This section looks for a crystal among 13 crystals of space group I-4m2 that contain phosphorus whose elastic constant C12 is 36 GPa, within 1 GPa. Candidates are calculated one after another with PET-OMat-S in UPET. Listed below is the formation energy of the candidates, as found in earlier calculations.

```
candidate   formation energy (eV/atom)
Ga2InSbP2                       -0.219
Ga3In2As4P                      -0.280
AlGa2As2P                       -0.403
AlGa2In2P5                      -0.371
AlSb2P3                          0.118
In3SbP2                         -0.153
AlGa2SbP2                       -0.338
Al3P2N                          -0.678
Al2InAsP2                       -0.440
Ga2InAsP2                       -0.313
In5SbP4                         -0.181
Al2InAs2P                       -0.416
CaMnCoP2                        -0.875
```

For crystals of space group I-4m2 that contain phosphorus, earlier results suggest that the elastic constant C12 is mostly lower where the formation energy is higher. Candidates are chosen with this in mind.

The first candidate is AlGa2SbP2, and its elastic constant C12 comes out as 25 GPa.

That is too low, so a crystal with a lower formation energy comes next: Al3P2N, with -0.678 eV/atom. It gives 47 GPa.

Drawing a straight line through the last two points, the target lies near a formation energy of -0.508 eV/atom. The closest candidate left is Al2InAsP2, at -0.440 eV/atom, with a result of 29 GPa.

No crystal was found. The search rule, together with the values computed so far, places the wanted formation energy between -0.678 eV/atom and -0.440 eV/atom. None of the candidates not yet computed lies in this window. For reference, the nearest result was that of Al2InAsP2: 29 GPa.